I tried to determine the biaxial strain in the (001) plane at which TiSb2 (I4/mcm) reaches a basal-plane product of resistivity and mean free path of 83.13 ×10⁻¹⁶ Ω m², allowing a deviation of 0.08 ×10⁻¹⁶ Ω m². All runs were done with PBEsol in the unnamed code. I could only run the calculations at 0, +0.5, +1 and +1.5 %.

At 0 %, where I began, the value came out as 84.43 ×10⁻¹⁶ Ω m². I began with the extreme setting, but the value it gave was too high. All remaining settings lay on one side of it. With +1 % I obtained 83.09 ×10⁻¹⁶ Ω m². That is close enough to the target of 83.13 ×10⁻¹⁶ Ω m², and the search ended after two runs. Between the runs, the value should pass exactly 83.13 ×10⁻¹⁶ Ω m² at about +0.970 %, according to an interpolation.